The bulk modulus of 10 crystals that contain aluminium is calculated one candidate after another with PBE in the unnamed code, until one is within 6.0 GPa of 43.5 GPa. The following table gives the formation energy of every candidate. These values come from earlier calculations.

```
candidate,structure,formation energy (eV/atom)
Sc4Al3InN8,C2/m,-1.258
Al6Sb2As3P,P3m1,-0.156
Mg6AlSn,P-6m2,-0.051
CaHfAl2O6,P4/mmm,-2.868
ScAl2GaO6,R3,-2.771
AlAs,wurtzite,-0.486
NbAlCo2,P4/mmm,-0.355
Al3GaCo4,Im-3m,-0.511
Al2Ga2SbAs3,Pm,-0.331
Al2GaSb2As,Imm2,-0.234
```

The choice was guided by earlier results for crystals that contain aluminium, in which a higher formation energy mostly comes with a lower bulk modulus.

1. NbAlCo2 is calculated first. Its bulk modulus is 193.0 GPa.
2. Too high a value calls for a higher formation energy. The next candidate, Mg6AlSn with -0.051 eV/atom, gives 43.0 GPa.

This is the crystal being searched for, and the search ends after two runs.